At which strain along [001] under uniaxial stress does Zr2HfTiO8 (P-42m) reach a volume per atom of 10.65 Å³, within 0.01 Å³? PBEsol calculations in VASP answer this. Runs are possible only at -1.5, -0.75, 0, +0.75 and +1.5 %.

Start at 0 %, which gives 10.68 Å³. The current value is too high. As stretching a crystal usually gives it more volume, -0.75 % is the setting to try next. It gives 10.65 Å³. This matches 10.65 Å³ within the tolerance. The search ends after two runs.